Using SevenNet at the SevenNet-l3i5 level, we searched for the strain along [010] under uniaxial stress giving Ba4NbSbS8 (C2/m) a volume per atom of 28.56 Å³, within 0.04 Å³. The settings open to us are limited to -2.4, -1.2, 0, +1.2 and +2.4 %.

The run at +1.2 % comes out at 28.76 Å³.

At this stage the value is too high. Given that stretching a crystal usually gives it more volume, the next setting is 0 %, at 28.56 Å³. This is close enough to 28.56 Å³, and the search ends after two runs.